Goal: a lattice parameter a of 3.512 Å for Rh (fcc), within 0.020 Å, by varying the share of Rh replaced by Co. All runs use SevenNet-0 in SevenNet. Runs are possible only at 0, 25, 50, 75 and 100 %.

The first run, at 0 %, gives 3.849 Å. The first run was made at an end of the range, and its value exceeds the target. This leaves settings on one side only, and 25 %, run next, gives 3.770 Å.

Since the last step fell short, the next run goes on to 50 % and gives 3.691 Å. The last step moved toward the target without reaching it. At 100 %, further on, the result is 3.522 Å. The result lies within the tolerance of the target, and the search stops after four runs.